We seek the strain along [11-20] under uniaxial stress at which WN (WC type) has a uniaxial stress of -6.45 GPa (tolerance 0.90 GPa). The uniaxial stress is calculated with MACE-MPA-0, using MACE. Restrict the search to -1.5, -0.75, +0.75 and +1.5 %, since these are the only settings at which runs can be carried out.

Starting at -1.5 %, the calculation gives -8.94 GPa. At present the value is too low. It is known that more stretching needs more tensile stress, so the search moves to +0.75 %. This gives 4.00 GPa.

A straight line through the last two runs reaches the target at about -1.07 %. The nearest available setting is -0.75 %, which gives -4.27 GPa. The target of -6.45 GPa falls between the results for -1.5 % and -0.75 %, which are adjacent settings, yet neither result is within the tolerance. We therefore report the closest, -0.75 %, at -4.27 GPa. Linear interpolation between the two places the target at roughly -1.10 %.